Isotropic strain as a control on the volume per atom of ZnO (wurtzite)

At which isotropic strain does the volume per atom of ZnO (wurtzite) reach 12.76 Å³, within 0.06 Å³? I answer this question with calculations using PBE in the unnamed plane-wave code. Calculations are available only at the following settings: 0, +0.6, +1.2, +1.8 and +3 %.

A first calculation at +1.8 % yields 13.00 Å³. It is known that a stretched lattice has more volume per atom. With the current value too high, this points me towards +0.6 %, where the result is 12.55 Å³.

A straight line through the last two runs reaches the target at about +1.16 %. The nearest available setting is +1.2 %, and there I obtain 12.78 Å³. That is close enough to 12.76 Å³, and the search is complete.